For MgS (rock salt), the isotropic strain is sought at which a minimum direct gap of 4.41 eV is obtained, with a tolerance of 0.03 eV. All runs were carried out with r2SCAN in the unnamed plane-wave code. The settings accessible to the calculations are restricted to 0, +0.5, +1, +1.5 and +3 %.

The search is started at 0 %, which yields 4.64 eV.

Since the value at the extreme setting used first was too high, the search was continued on the only remaining side, with +1 %. A value of 4.40 eV was obtained.

This result meets the target within the tolerance. The search was accordingly concluded, two runs having been made in all.

The setting that would give exactly 4.41 eV is estimated by interpolation to be about +0.958 %.